The question is which of 8 crystals that contain oxygen has a band gap of 4.471 eV, within 0.100 eV. Candidates were calculated one after another with PBE+U using FLEUR MaX-R8.1. Relaxation of the crystal structures had been carried out with PBE before these calculations. For all candidates, the mean atomic mass is known in advance, as listed below.

| candidate | structure | mean atomic mass (u) |
|---|---|---|
| LuCrO3 | R-3c | 55.0 |
| MnSnO4 | Cmmm | 39.6 |
| SnO | rock salt | 67.4 |
| Zn2NiO3 | P-3m1 | 39.6 |
| CdO | rock salt | 64.2 |
| NiO | R-3m | 37.3 |
| MgO | rock salt | 20.2 |
| MnPbO4 | Cmmm | 54.4 |

Among crystals that contain oxygen, a higher mean atomic mass has been found in earlier results to go mostly with a smaller band gap, and the choice of candidates was guided accordingly.

1. A value of 0.000 eV was obtained for the first candidate, SnO.
2. A crystal with a lower mean atomic mass was needed after this low value, and MgO, at 20.2 u, was calculated, giving 4.501 eV.

This crystal was therefore identified as the one sought, after two runs.